Target: a mean nearest-neighbour distance of 2.9682 Å for Cs2AgBiBr6 (Fm-3m), within 0.0030 Å. The biaxial strain in the (001) plane is varied in PBEsol runs with Quantum ESPRESSO. Settings are limited to -2.4, -1.6, -0.8 and 0 %.

A first run at 0 % yields 3.0015 Å. Because stretching a crystal usually moves its atoms apart, a value that is too high points to −1.6 % as the next setting. It gives 2.9670 Å. The target, 2.9682 Å, is reached within tolerance, so the search ends here after two runs. By interpolation between runs, the value 2.9682 Å falls at about −1.544 %.